Screening crystals of space group Imm2 that contain silicon by mean nearest-neighbour distance

Calculations with RPBE, run in SIESTA 5.4.2, are used here to find which of 9 crystals of space group Imm2 that contain silicon has a mean nearest-neighbour distance of 2.3625 Å, within a tolerance of 0.0200 Å, testing one candidate at a time.

The following table shows the mean atomic mass of each candidate, a property available before the search begins.

```json
[
  {"candidate": "Si3Sn", "mean atomic mass (u)": 50.74},
  {"candidate": "CoNiRuSi6", "mean atomic mass (u)": 43.02},
  {"candidate": "Si3C", "mean atomic mass (u)": 24.07},
  {"candidate": "SiC", "mean atomic mass (u)": 20.05},
  {"candidate": "FeNiRuSi6", "mean atomic mass (u)": 42.68},
  {"candidate": "Si3Ge", "mean atomic mass (u)": 39.22},
  {"candidate": "NiIrRuSi6", "mean atomic mass (u)": 57.83},
  {"candidate": "NiPtRuSi6", "mean atomic mass (u)": 58.15},
  {"candidate": "Si2C", "mean atomic mass (u)": 22.73}
]
```

In earlier results for crystals of space group Imm2 that contain silicon, the mean atomic mass and the mean nearest-neighbour distance have mostly risen together, so that a higher mean atomic mass meant a larger mean nearest-neighbour distance. The search follows this trend.

The calculation for SiC, the first candidate, gives 1.8718 Å.

The last result lies below the target, which calls for a higher mean atomic mass. The candidate Si3Sn, at 50.74 u, yields 2.4519 Å.

A linear estimate from the two latest results suggests a mean atomic mass of roughly 46.01 u. Among those not yet tried, CoNiRuSi6 is nearest, with 43.02 u. Its result is 2.3579 Å.

With this, the target of 2.3625 Å is met within the tolerance, and the search among the crystals is over.